## Finding the strain along [001] under uniaxial stress at which B2AsN (P-4m2) attains a chosen uniaxial stress

This section concerns the strain along [001] under uniaxial stress needed for the uniaxial stress of B2AsN (P-4m2) to reach 6.081 GPa, within a tolerance of 0.600 GPa. I ran optPBE-vdW calculations in VASP 6.6.1 at successive settings. Calculations can be carried out only at the following settings: -1.6, -0.8, +0.8 and +1.6 %.

The initial calculation at −0.8 % resulted in −3.074 GPa. It is known that more stretching needs more tensile stress. As my value so far was too low, I moved to +0.8 %, where the calculation gave 3.069 GPa. From a linear estimate through the last two points, the target should lie at roughly +1.58 %. I chose +1.6 % as the nearest available setting, which gave 6.140 GPa. This lies within the tolerance around the target of 6.081 GPa, so I ended the search after three runs.